Target: a change in volume per atom of -5.3 % for TaBe2 (cubic Laves), within 0.2 %, to be reached by adjusting the pressure. Runs use PET-OMAD-S in UPET. The settings open to us are limited to 3, 6, 9 and 12 GPa.

A first calculation at 12 GPa yields -6.9 %.

6 GPa comes next, because the first run, made at an extreme setting, gave too low a value and left settings on one side only. Result: -3.8 %.

By a straight line through the last two points, the target lies at about 8.9 GPa. The run at 9 GPa, the closest setting available, gives -5.4 %.

Close enough to -5.3 %, and the search stops here.